The question here is at which pressure the mean nearest-neighbour distance of HfTi4N5 (Immm) reaches 2.115 Å, within 0.001 Å. We answer it with MACE-MPA-0 calculations in MACE. You can choose from 0, 2, 4 and 8 GPa. Other settings cannot be run.

The first run, at 0 GPa, gives 2.125 Å. Running 4 GPa next gives 2.116 Å. This setting was chosen because the value was too high and pressure usually brings the atoms closer together. That is close enough to 2.115 Å, and the search ends after two runs.